We seek the strain along [001] under uniaxial stress at which LiF (rock salt) has a uniaxial stress of −1.25 GPa, within 0.10 GPa. The calculations use r2SCAN in GPAW. The available settings are -1, -0.5, +0.5 and +1 %. No others can be used.

First run: at +1 %, the value is 1.15 GPa. The value so far is too high. We know that more stretching needs more tensile stress. The next setting is therefore −0.5 %. It gives −0.63 GPa.

A straight line through the last two runs reaches the target at about −1.02 %. The nearest available setting is −1 %. It gives −1.29 GPa. That lies within the tolerance. The search took three runs.